**Finding the pressure that gives Sb (bcc) a target volume per atom**

We search for the pressure at which the volume per atom of Sb (bcc) reaches 25.538 Å³ within 0.060 Å³, computing each run with PBEsol in VASP 6.6.1. We restrict the calculations to the settings 0, 1, 2 and 4 GPa, since the setup admits no others.

At 2 GPa, the first calculation yields 25.244 Å³.

The current value is too low. Since pressure lowers the volume per atom, the search moves to 1 GPa, which gives 25.567 Å³. This is close enough to the target of 25.538 Å³, and the protocol ends after two runs.